### Finding a crystal with the wanted surface energy among films that contain tungsten

We have 9 films that contain tungsten and want the one whose surface energy is 2.3 J/m², give or take 0.1 J/m². Using MACE-MPA-0 in MACE, we compute the surface energy candidate by candidate.

Earlier calculations give us the mean nearest-neighbour distance of every candidate, listed below.

| candidate | crystal structure | film | mean nearest-neighbour distance (Å) |
|---|---|---|---|
| TiW(010) | Cmmm | 9.0 Å | 2.71 |
| TiWSi2Ge2(100) | C2 | 6.2 Å | 2.56 |
| Cr2WP3(11-20) | P-6m2 | 9.3 Å | 2.32 |
| NiWO4(010) | P2/c | 11.2 Å | 1.88 |
| TiWN2(11-20) | P-6m2 | 8.5 Å | 2.05 |
| CrWSi2Ge2(010) | Amm2 | 9.1 Å | 2.55 |
| Ta2WSi6(001) | C222 | 19.6 Å | 2.57 |
| NbW2Mo3(010) | Amm2 | 6.8 Å | 2.71 |
| Nb2W3Mo2(100) | C2/m | 9.9 Å | 2.71 |

Earlier results for films that contain tungsten show that those with a larger mean nearest-neighbour distance mostly have a higher surface energy. We use this to guide the choice.

Starting with Cr2WP3(11-20), we get 2.1 J/m². Since the result is below the target, we pick CrWSi2Ge2(010), with a larger mean nearest-neighbour distance of 2.55 Å. Result: 1.4 J/m². Contrary to the tendency, the result for CrWSi2Ge2(010) moves away from the target. Other factors besides the mean nearest-neighbour distance matter, and we go on. Since the result is below the target, we pick TiW(010), with a larger mean nearest-neighbour distance of 2.71 Å. Result: 2.2 J/m². Close enough to 2.3 J/m². This crystal is the one we were after.